## Formation energy across crystals of space group R3: finding a match to the target

The search covers 10 crystals of space group R3, looking for a formation energy of -2.96 eV/atom within 0.10 eV/atom, and each candidate is calculated individually with PBE in SIESTA 5.4.2.

Earlier calculations already give the mean nearest-neighbour distance for every candidate, as listed here:

\begin{tabular}{lr}
\hline
candidate & mean nearest-neighbour distance (Å) \\
\hline
CrAlMo4N6 & 2.0857 \\
VCo3Si3Ge & 2.3312 \\
LaScAl2O6 & 1.9816 \\
NiRu3Si4 & 2.4067 \\
Co3IrSi3Ge & 2.3683 \\
Mg2TiGeS6 & 2.4384 \\
TiAl3O6 & 1.8977 \\
Mg2TiGeO6 & 1.9281 \\
Ti3VO6 & 1.9916 \\
Mg2TiGeSe6 & 2.6013 \\
\hline
\end{tabular}

Since earlier results for crystals of space group R3 show that a larger mean nearest-neighbour distance mostly comes with a higher formation energy, that relation is used to decide which candidate to try.

The first candidate is LaScAl2O6, and its formation energy comes out at -3.24 eV/atom. As the result lies below the target, the search continues with CrAlMo4N6, where the mean nearest-neighbour distance is larger at 2.0857 Å, and obtains -0.67 eV/atom. A linear estimate from the last two results points to a mean nearest-neighbour distance of roughly 1.9929 Å. The nearest remaining crystal is Ti3VO6 (1.9916 Å), and its result is -2.92 eV/atom. This crystal fits the requirement, so no further candidates need to be checked.